Dependence of the density of Mg7ZnO8 (P2/m) on biaxial strain in the (010) plane

The question is at which biaxial strain in the (010) plane the density of Mg7ZnO8 (P2/m) reaches 3.989 g/cm³, within 0.020 g/cm³. Calculations with PBE in VASP 6.6.1 answer it. Calculations are available only at -3, -1.5, 0, +1.5 and +3 %, so the answer must be chosen from these settings.

A first calculation at 0 % yields 3.907 g/cm³.
It is known that stretching a crystal usually lowers its density. The present value is too low, so the search moves to -1.5 % and obtains 3.998 g/cm³.
This meets the target: at -1.5 %, the value is 3.998 g/cm³, found after two runs.
By interpolation, a value of precisely 3.989 g/cm³ is expected near -1.35 %.